This section describes a search for the biaxial strain in the (001) plane at which the calculated band gap of SiO2 (C2) equals 5.770 eV within 0.006 eV. All runs used PBE as implemented in VASP 6.6.1. The structures employed here were taken from earlier relaxations performed with PBEsol. Runs are available at -2, -1, 0, +1 and +2 % and at no other settings.

We began at -1 %, which yields 5.757 eV. This is too low, and since a single run does not indicate which direction to take, a second run was performed at 0 %. It gives 5.733 eV.

A linear estimate based on the last two points places the target near -1.5 %. We therefore ran at -2 %, the closest setting available, and obtained 5.771 eV. With the target of 5.770 eV now matched within the tolerance, the search ends after three runs.

All runs described above are summarised below, in the order in which they were performed.

```
strain (%)  band gap (eV)
-1                  5.757
0                   5.733
-2                  5.771
```